Among 9 crystals of space group P-4m2 that contain chlorine, we look for one with a mean nearest-neighbour distance within 0.010 Å of 2.941 Å. Calculations with PBE in the unnamed plane-wave code are run for one candidate at a time. The mean atomic mass of every candidate is already known and is listed below.

| candidate | mean atomic mass (u) |
|---|---|
| Cs3RbPt2Cl12 | 72 |
| K2Cd2I3Cl3 | 79 |
| Cs2Pb2I3Cl3 | 117 |
| Cs2Cd2I3Cl3 | 98 |
| Cs2Sn2I3Cl3 | 99 |
| Tl2Cd2I3Cl3 | 112 |
| Rb2Cd2I3Cl3 | 88 |
| Cs2Sr2I3Cl3 | 93 |
| Cs2Ge2I3Cl3 | 90 |

The choice is guided by earlier results for crystals of space group P-4m2 that contain chlorine, in which a higher mean atomic mass mostly comes with a larger mean nearest-neighbour distance.

Our first choice is Cs2Cd2I3Cl3, and its mean nearest-neighbour distance is 3.033 Å. Too high. A lower mean atomic mass should help, so the next candidate is Cs2Ge2I3Cl3, with a mean atomic mass of 90 u. It gives 3.034 Å. This runs against the rule of thumb: Cs2Ge2I3Cl3 takes us further from the target. Other factors besides the mean atomic mass play a part, so the search goes on. Since the value is too high, we choose K2Cd2I3Cl3, whose mean atomic mass is lower, at 79 u. Its result is 2.938 Å. Its value matches the target of 2.941 Å within the tolerance, and the search stops after three runs.